We determine the share of Ru replaced by Mo at which the mean nearest-neighbour distance of RuGe (P2_13) reaches 2.4865 Å, within 0.0020 Å, using r2SCAN calculations in GPAW. Calculations are available only at 0, 25, 50, 75 and 100 %.

The first run, at 0 %, gives 2.4489 Å. Because the first run, at the end of the range, produced a value below the target, the search continued on the only side left. The run at 25 % gave 2.4499 Å. The last step moved in the right direction but not far enough, so the next run is at 50 %, further on. It gives 2.4678 Å. A straight line through the last two runs reaches the target at about 76 %. The nearest available setting, 75 %, gives 2.4752 Å. We continue in the same direction to 100 %, since the previous step did not go far enough. This gives 2.4874 Å. This result lies within the tolerance, which ends the search after five runs. An interpolation between the runs puts the setting for exactly 2.4865 Å at about 98.2 %.